Sought: the biaxial strain in the (100) plane that gives AlAg (C2/m) a density of 6.828 g/cm³, within 0.004 g/cm³. All runs were made with PBE+D4 in CP2K. No settings other than -1, -0.5, 0, +0.5 and +1 % were considered in the calculations.

The value obtained in the first run, at −1 %, is 6.888 g/cm³. The next run used 0 %, which gave 6.850 g/cm³. This setting was chosen on the side indicated by physics, since stretching a crystal usually lowers its density and the preceding value was too high.

The last two runs, joined by a straight line, place the target at about +0.58 %. At +0.5 %, the nearest setting available, 6.828 g/cm³ is obtained. The target 6.828 g/cm³ is thereby reached within the tolerance, and no further runs were made.